The aim here is to find the pressure at which La2SO2 (P-3m1) has a volume per atom of 19.169 Å³, within 0.100 Å³, using PBEsol calculations in VASP 6.6.1. Calculations can be carried out only at 0, 4, 8 and 16 GPa, so any answer is restricted to these settings.

The first run, at 4 GPa, gives 18.545 Å³.
At this point the result is too low. It is known that pressure lowers the volume per atom, so the search moves to 0 GPa, obtaining 19.192 Å³.
That is within the tolerance of the target value, and no further runs are needed.